### Which of the cadmium-doped crystals has the change in volume per atom we want

The task is to find, among 14 cadmium-doped crystals, one with a change in volume per atom of −0.299 %, give or take 0.070 %. Candidates are calculated one by one with PET-MAD-S 1.6 in UPET. Previous calculations supply the distance to the site's neighbours of all the candidates, gathered in the table below.

```
candidate   crystal structure                      defect  mean distance to neighbours (Å)
Li2Si                    R-3m  Cd-doped, cell of 24 atoms                            2.918
Al3Ru2                 I4/mmm  Cd-doped, cell of 45 atoms                            2.822
BaHg                CsCl type  Cd-doped, cell of 32 atoms                            3.648
Ba2AlSbO6               Fm-3m  Cd-doped, cell of 40 atoms                            2.144
LaAg2                    Imma  Cd-doped, cell of 24 atoms                            3.177
GaIn3Te4                  P-1  Cd-doped, cell of 32 atoms                            3.053
Au                        bcc  Cd-doped, cell of 32 atoms                            2.866
TaNbGa6                P4/mmm  Cd-doped, cell of 32 atoms                            2.856
GaInTe2                  R-3m  Cd-doped, cell of 52 atoms                            3.038
Mg3Ag13                  P4mm  Cd-doped, cell of 32 atoms                            2.950
AlGa2SbAs2               P3m1  Cd-doped, cell of 24 atoms                            2.640
LiZrSiP                P4/nmm  Cd-doped, cell of 32 atoms                            2.600
MgAg                CsCl type  Cd-doped, cell of 32 atoms                            2.896
Ga2In2AsP3                R3m  Cd-doped, cell of 32 atoms                            2.503
```

The choice is guided by what earlier results show for cadmium-doped crystals: those with a larger distance to the site's neighbours mostly have a smaller change in volume per atom. Beginning with Cd-doped GaIn3Te4, we obtain a change in volume per atom of −0.463 %. The result falls short, pointing to a crystal with a smaller distance to the site's neighbours. We take Cd-doped GaInTe2, at 3.038 Å, and obtain −0.290 %. With that result, the search has found its crystal, after two runs.